### Searching films that contain selenium for a crystal of given ionisation energy

I looked for a crystal among 13 films that contain selenium whose ionisation energy is 5.540 eV to within 0.070 eV, computing one at a time with PBE0@PBE in GPAW. The crystal structures used here were relaxed with r2SCAN first.

Previous calculations provide the band gap for each candidate, listed below.

```
candidate        crystal structure    film  band gap (eV)
CdSe(110)              zinc blende   4.3 Å          3.436
MgZnSe2(11-20)                P3m1   6.2 Å          4.178
Ga2SeS(110)                 Pmn2_1  10.4 Å          2.897
Lu2Se3(010)                   Immm  11.0 Å          3.156
BaSe(001)                rock salt  10.0 Å          3.570
CaSe(110)                rock salt   6.2 Å          2.886
Al2Se3(010)                     Cc   6.7 Å          3.686
TlAgSe(010)                   Pnma  11.5 Å          2.220
Pb2SeS(100)                 Pmn2_1   8.6 Å          2.367
GeSnSeS(11-20)                 R3m   4.0 Å          2.418
Pb3Se2S(010)                  Immm   9.1 Å          2.041
Zn2CdSe3(11-20)               P3m1   8.2 Å          3.278
Mg3Se2S(11-20)                P3m1   4.1 Å          4.497
```

The choice uses a trend from earlier results for films that contain selenium: where the band gap is larger, the ionisation energy is mostly higher too.

I started with Zn2CdSe3(11-20). Its ionisation energy comes out as 6.751 eV. Since the value is too high, the next candidate is Pb3Se2S(010), whose band gap is smaller (2.041 eV). Result: 5.198 eV. Joining the last two results by a straight line, the target falls at a band gap of about 2.313 eV. Next is Pb2SeS(100), at 2.367 eV: 5.310 eV. A linear estimate from the last two points gives a band gap of about 3.036 eV. Lu2Se3(010) (3.156 eV) is nearest and gives 6.533 eV. Linear estimate: the target sits at a band gap near 2.515 eV. Of the remaining candidates, GeSnSeS(11-20) (2.418 eV) is closest, giving 5.583 eV. That is the one, so no further candidates need to be checked.